### Matching a wanted change in volume per atom within point defects in crystals that contain aluminium

The aim is to find, among 12 point defects in crystals that contain aluminium, one whose change in volume per atom comes to 2.249 %, within 0.050 %. I ran GFN1-xTB in tblite 0.8.0 for one candidate at a time.

The table below lists the distance to the site's neighbours of each candidate, taken from earlier calculations.

```json
[
  {"candidate": "GaAlAs2", "crystal structure": "C2", "defect": "11.1% Zn", "mean distance to neighbours (Å)": 2.5510},
  {"candidate": "Al4Ga4As5P3", "crystal structure": "Pm", "defect": "Si-doped, cell of 32 atoms", "mean distance to neighbours (Å)": 2.3344},
  {"candidate": "AlGa2As2P", "crystal structure": "Cm", "defect": "16.7% Cd, −1% biaxial strain in the (001) plane", "mean distance to neighbours (Å)": 2.6244},
  {"candidate": "Al3Ga2SbAs4", "crystal structure": "R3m", "defect": "Si-doped, cell of 40 atoms", "mean distance to neighbours (Å)": 2.3906},
  {"candidate": "Al5As2P3", "crystal structure": "I-4m2", "defect": "Zn-doped, cell of 50 atoms", "mean distance to neighbours (Å)": 2.5443},
  {"candidate": "Al4Ga4SbAs7", "crystal structure": "Pm", "defect": "Zn-doped, cell of 32 atoms", "mean distance to neighbours (Å)": 2.5429},
  {"candidate": "AlInP2", "crystal structure": "R3m", "defect": "Zn-doped, cell of 52 atoms", "mean distance to neighbours (Å)": 2.5258},
  {"candidate": "Al2Ga3InP6", "crystal structure": "P3m1", "defect": "11.1% Si", "mean distance to neighbours (Å)": 2.2821},
  {"candidate": "Al2Ga5As6P", "crystal structure": "R3m", "defect": "Zn-doped, cell of 42 atoms", "mean distance to neighbours (Å)": 2.5516},
  {"candidate": "AlIn5AsP5", "crystal structure": "P3m1", "defect": "Ga-doped, cell of 48 atoms", "mean distance to neighbours (Å)": 2.4835},
  {"candidate": "Al2Ga3As5", "crystal structure": "R3m", "defect": "Sn-doped, cell of 30 atoms", "mean distance to neighbours (Å)": 2.6129},
  {"candidate": "Al5GaAs6", "crystal structure": "Pmm2", "defect": "S-doped, cell of 24 atoms", "mean distance to neighbours (Å)": 2.4677}
]
```

I chose candidates using a trend from earlier results for point defects in crystals that contain aluminium. Within this group, a larger distance to the site's neighbours is mostly accompanied by a larger change in volume per atom. The first candidate was Zn-doped Al4Ga4SbAs7. Its change in volume per atom came out as 0.266 %. That is too low, so I moved to a crystal with a larger distance to the site's neighbours: Sn-doped Al2Ga3As5, at 2.6129 Å. It gave 2.281 %. Since this result is within the tolerance, I stopped here. This is the crystal the search was for.